### Selecting from crystals of two elements for a required elastic constant C44

The aim is to find which of 8 crystals of two elements has an elastic constant C44 of 35.5 GPa to within 3.0 GPa. Candidates are taken one at a time and calculated with SevenNet-0 in SevenNet 0.13.0.

Earlier calculations provide the mean nearest-neighbour distance of every candidate, as summarized in the following table.

<table>
<tr><th>candidate</th><th>structure</th><th>mean nearest-neighbour distance (Å)</th></tr>
<tr><td>NbW2</td><td>I4/mmm</td><td>2.75</td></tr>
<tr><td>ZnCu</td><td>CsCl type</td><td>2.56</td></tr>
<tr><td>PbTe</td><td>rock salt</td><td>3.28</td></tr>
<tr><td>Mg3Bi2</td><td>Pn-3m</td><td>2.97</td></tr>
<tr><td>CuSe</td><td>zinc blende</td><td>2.38</td></tr>
<tr><td>Al2O3</td><td>R-3</td><td>1.86</td></tr>
<tr><td>Nb4N</td><td>Pm-3m</td><td>2.35</td></tr>
<tr><td>MnIr</td><td>P4/mmm</td><td>2.63</td></tr>
</table>

In crystals of two elements, as earlier results show, the elastic constant C44 mostly decreases as the mean nearest-neighbour distance becomes larger. This served as our guide in the search.

First we calculate Al2O3 and obtain 87.2 GPa. To bring the value down, we take ZnCu, which has a larger mean nearest-neighbour distance (2.56 Å). This gives 38.4 GPa. That matches the target of 35.5 GPa, and the search stops after two runs.